Pressure as a control on the volume per atom of Ir (fcc)

Calculations with MEAM in LAMMPS 22 Jul 2025 serve to locate the pressure at which Ir (fcc) reaches a volume per atom of 14.060 Å³, within 0.010 Å³. The available settings were limited to 0, 2.5, 5 and 7.5 GPa.

A first run is made at 0 GPa and gives 14.156 Å³. The value so far is too high. Since pressure lowers the volume per atom, the next setting is 5 GPa, which gives 13.973 Å³. A straight line through the last two runs reaches the target at about 2.6 GPa. The nearest available setting is 2.5 GPa, which gives 14.062 Å³. With this value inside the tolerance, the search stops after three runs.